## Screening films that contain nitrogen for a target band gap

The aim is to find which of 9 films that contain nitrogen has a band gap of 4.6 eV, within 0.1 eV. The band gap is calculated with HSE06 in the unnamed code, one candidate at a time. Earlier calculations provide the mean nearest-neighbour distance for every candidate. These values are collected in the following table.

| candidate | crystal structure | film | mean nearest-neighbour distance (Å) |
|---|---|---|---|
| GeN2(001) | Pa-3 | 9.4 Å | 1.6128 |
| MgCN2(11-20) | P6_3/mmc | 8.1 Å | 1.4420 |
| MgZn2N2(10-11) | P-3m1 | 7.7 Å | 2.0695 |
| Mg3N2(10-10) | P6_3/mmc | 9.0 Å | 2.0397 |
| SrN6(010) | Fddd | 8.6 Å | 1.3717 |
| CdGeN2(010) | Pna2_1 | 6.9 Å | 1.8953 |
| Sr2NF(001) | Fd-3m | 13.2 Å | 2.5578 |
| CdCN2(11-20) | R-3m | 5.3 Å | 1.4672 |
| Ba2ZnAsN(010) | P2_1/m | 4.1 Å | 2.1824 |

Earlier results for films that contain nitrogen show that those with a larger mean nearest-neighbour distance mostly have a smaller band gap. This trend guides the choice of the next candidate. We begin with CdGeN2(010), for which the calculation gives 2.2 eV. To raise the value toward the target, we move to a smaller mean nearest-neighbour distance with SrN6(010), whose mean nearest-neighbour distance is 1.3717 Å. Its result is 4.8 eV. A straight line through the last two results puts the target at a mean nearest-neighbour distance of about 1.4120 Å. Of the candidates left, MgCN2(11-20) (1.4420 Å) comes nearest, and it gave 4.3 eV. After three runs, the search ends without a match. The results so far, taken together with the rule that guided the search, indicate that the wanted crystal should have a mean nearest-neighbour distance between 1.3717 Å and 1.4420 Å. None of the untried candidates falls in that range, however. The closest result was that of SrN6(010), at 4.8 eV.